**Which of the single layers has the wanted in-plane Young's modulus?**

Which of 11 single layers has an in-plane Young's modulus of 69.00 N/m, within 4.00 N/m? We calculate the in-plane Young's modulus for one candidate at a time with r2SCAN in GPAW 26.7.0.

From earlier calculations, the mean nearest-neighbour distance of each candidate is already known, and the table below lists these values.

| candidate | mean nearest-neighbour distance (Å) |
|---|---|
| Ga2TeSe | 2.504 |
| WTeSe | 2.604 |
| Ga6TeSe3S2 | 2.429 |
| ZnBr2 | 2.622 |
| InBiPI | 2.889 |
| GaInTe2 | 2.686 |
| NaSbBr4 | 2.831 |
| WSeS | 2.454 |
| C | 1.417 |
| Bi2Se3 | 2.903 |
| MoSe2 | 2.531 |

Within single layers, earlier results show the mean nearest-neighbour distances and in-plane Young's moduli mostly moving in opposite directions, with a larger mean nearest-neighbour distance usually meaning a lower in-plane Young's modulus. This is what guides our choice.

The first candidate is Ga6TeSe3S2, and its in-plane Young's modulus comes out as 77.89 N/m. The result is above the target, so we pick a crystal with a larger mean nearest-neighbour distance. WSeS, at 2.454 Å, gives 135.97 N/m. For WSeS the result moved the wrong way, against the rule of thumb, which shows that the mean nearest-neighbour distance does not settle everything. The search continues. To bring the result down, we choose GaInTe2, whose mean nearest-neighbour distance is larger at 2.686 Å. The calculation gives 53.61 N/m. Going by a linear estimate through the last two results, the target lies at a mean nearest-neighbour distance near 2.643 Å. Among the remaining crystals, ZnBr2 is closest with 2.622 Å, and it gives 32.67 N/m. With ZnBr2, the result went away from the target, contrary to the rule of thumb. Clearly the mean nearest-neighbour distance is not the whole story, but we continue. To bring the result up, we choose Ga2TeSe, whose mean nearest-neighbour distance is smaller at 2.504 Å. The calculation gives 69.01 N/m. At 69.01 N/m, the value for Ga2TeSe meets the target of 69.00 N/m, and we stop after five runs.